Using VASP 6.6.1 with HSE06+D3, we search for the biaxial strain in the (001) plane that gives NbS3 (P-1) a band gap of 1.14 eV, accepting any result within 0.01 eV of this value. Within the present set of calculations, the setting can take only the values -1.6, -0.8, 0, +0.8 and +1.6 %, and values in between are not accessible.

Starting at 0 %, we obtain 1.17 eV. Since the value is too high and a single point cannot indicate which way to proceed, a second run at -0.8 % follows. It gives 1.14 eV. The result therefore agrees with the target of 1.14 eV within the tolerance, and no further runs are needed.